### ZnS (zinc blende): shear strain between [110] and [001] needed for a given mean nearest-neighbour distance

The shear strain between [110] and [001] is sought at which the mean nearest-neighbour distance of ZnS (zinc blende) comes to 2.3177 Å, to within 0.0007 Å. Runs use BLYP+D3(BJ) with the unnamed code. Calculations are available only at 0, +2.25, +4.5 and +6.75 %.

First run: 0 %, giving 2.3315 Å. A value above the target at the end of the range leaves only one direction open. The run with +4.5 % comes next and gives 2.3218 Å. Drawing a straight line through the last two runs puts the target near +6.4 %. The closest available setting is +6.75 %, which gives 2.3175 Å. This satisfies the tolerance. No more settings are tried.